## A crystal with the wanted elastic constant C12 among crystals that contain bromine

The task is to find, among 11 crystals that contain bromine, one with an elastic constant C12 of 10.56 GPa within 0.30 GPa. The elastic constant C12 is calculated with PBEsol in CP2K, candidate by candidate.

The table lists the formation energy of each candidate as obtained in earlier calculations.

\begin{tabular}{lrr}
\hline
candidate & structure & formation energy (eV/atom) \\
\hline
PdSnBr6 & R-3 & -0.60 \\
RbCdBr3 & cubic perovskite & -1.38 \\
CsKIBr & P4mm & -1.74 \\
Sr3AsBr3 & Pm-3m & -1.89 \\
KHBr2 & I4/mcm & -1.24 \\
In2Ni3PBr & R3m & -0.27 \\
In3IBr2 & P-6m2 & -0.67 \\
Pb2SbBr & P3m1 & -0.34 \\
Ca3AsBr3 & Pm-3m & -1.85 \\
KPb2Br5 & I4/mcm & -1.32 \\
K3IBr2 & P-6m2 & -1.79 \\
\hline
\end{tabular}

In earlier results for crystals that contain bromine, the elastic constant C12 is mostly higher where the formation energy is higher. This is used to pick candidates.

1. The first calculation, for In2Ni3PBr, gives 59.39 GPa.
2. The result is above the target, so the next candidate has a lower formation energy. Sr3AsBr3, at -1.89 eV/atom, gives 8.01 GPa.
3. Linear estimate from the last two results: formation energy about -1.81 eV/atom. Nearest remaining: K3IBr2, with -1.79 eV/atom, giving 10.68 GPa.

The calculation for K3IBr2 gives 10.68 GPa, meeting the target. The search ends after three runs.